# Finding the pressure at which Sc2AlInN4 (Cm) reaches a target volume per atom

Which pressure gives Sc2AlInN4 (Cm) a volume per atom of 10.87 Å³, within 0.03 Å³? Runs with PBE in the unnamed plane-wave code are carried out until this is settled. Calculations can be carried out only at the following settings: 0, 2.5, 5 and 10 GPa.

At 0 GPa, the calculation yields 11.15 Å³. It is known that pressure lowers the volume per atom. With the present value too high, the search therefore continues with 5 GPa, and the result is 10.88 Å³. This agrees with the target of 10.87 Å³ within the tolerance, which concludes the search after two runs.